Here I determine, with PET-OMAD-S calculations in UPET, the pressure at which GaAs (wurtzite) has a volume per atom of 21.06 Å³ within 0.08 Å³. I can give results for 0, 1.5, 3, 4.5 and 6 GPa only, since these are the settings at which runs are possible.

Starting at 0 GPa, I get 22.71 Å³. The last result was too high. Since pressure lowers the volume per atom, the target lies toward 1.5 GPa, and that run gave 22.21 Å³. From a straight line through the last two points, the target should lie at about 5.0 GPa. The closest setting I can use is 4.5 GPa, and it gives 21.36 Å³. A linear estimate gives about 5.6 GPa. The nearest setting to that is 6 GPa, where the result is 21.02 Å³. This result is within the tolerance, which ends the search after four runs.